Choosing the share of Si replaced by Ge at which CoPd4PtSi3 (Pm) attains a required mean nearest-neighbour distance

At which share of Si replaced by Ge does the mean nearest-neighbour distance of CoPd4PtSi3 (Pm) reach 2.4218 Å, to within 0.0050 Å? Calculations with PET-OMat-S in UPET are used to find out. The choice of settings is limited to 0, 33.3, 66.7 and 100 %, and no further values can be calculated.

A first calculation at 100 % yields 2.5229 Å. With the first setting already at the limit of the range and its result too high, every remaining candidate lies on one side. Next in line is 66.7 %, with a result of 2.4493 Å. We are closer but not yet there. A run further on, at 33.3 %, yields 2.4454 Å. The last step went the right way but not far enough, so the next run is at 0 %, further on. It gives 2.4222 Å. This is within the tolerance of the target, and the search is complete.

For reference, the runs are gathered below in the sequence in which they were performed.

```
share replaced (%)	mean nearest-neighbour distance (Å)
100	2.5229
66.7	2.4493
33.3	2.4454
0	2.4222
```